Screening single layers that contain sulfur for a given electron affinity

The aim is to find, among 11 single layers that contain sulfur, one whose electron affinity equals 5.0 eV within 0.1 eV. Candidates are calculated one at a time with WC, using GPAW. Prior to these calculations, the structures were relaxed with PBE.

Values of band gap for all candidates, known from earlier calculations, are collected in the table below.

<table>
<tr><th>candidate</th><th>band gap (eV)</th></tr>
<tr><td>HfSnS4</td><td>0.27</td></tr>
<tr><td>PtSn3S8</td><td>1.53</td></tr>
<tr><td>ZrSn3S8</td><td>0.78</td></tr>
<tr><td>SnSeS</td><td>0.84</td></tr>
<tr><td>Hf2TiSe2S4</td><td>0.32</td></tr>
<tr><td>MnPtSe2S2</td><td>0.39</td></tr>
<tr><td>Zr2TiSe2S4</td><td>0.32</td></tr>
<tr><td>CrSiS3</td><td>0.91</td></tr>
<tr><td>ZrHf2SeS5</td><td>0.86</td></tr>
<tr><td>PtS2</td><td>1.71</td></tr>
<tr><td>MoS2</td><td>1.64</td></tr>
</table>

Earlier results for single layers that contain sulfur show that those with a larger band gap mostly have a smaller electron affinity. This guides the choice of candidates. As the first candidate, MoS2 has an electron affinity of 4.3 eV. Being below the target, the result calls for a smaller band gap. The next candidate, CrSiS3 at 0.91 eV, gives 5.0 eV. This crystal meets the target, and no further candidates are examined.